We ask at which pressure the lattice parameter b of NbCoO4 (Cmmm) reaches 6.41 Å within 0.01 Å, and answer this with WC calculations in Quantum ESPRESSO. We compute this quantity only at 0, 5, 10 and 15 GPa.

Starting at 15 GPa, we obtain a value of 6.28 Å.

Because pressure usually shortens the lattice parameters and the present value is too low, we choose 5 GPa as the next setting. It gives 6.36 Å.

The straight line through the two most recent points crosses the target at roughly -1.2 GPa. Running at 0 GPa, as close as the settings allow, gives 6.41 Å.

The result meets the tolerance, and no further runs are needed.